Search for the pressure that gives RuMo (WC type) a target lattice parameter c

The question is at which pressure the lattice parameter c of RuMo (WC type) reaches 4.424 Å, within 0.002 Å. Calculations with PET-OMat-S in UPET 0.3.1 answer it. No runs can be made at settings other than 0, 2.5, 5 and 7.5 GPa.

Run 1: 0 GPa. Result: 4.437 Å. The last result was too high. It follows from physics that pressure usually shortens the lattice parameters. The search accordingly proceeds to 5 GPa. The run gives 4.412 Å. A linear estimate from the last two runs gives about 2.6 GPa. The closest setting available is 2.5 GPa. The run there gives 4.425 Å. This matches the target of 4.424 Å closely enough. The search ends.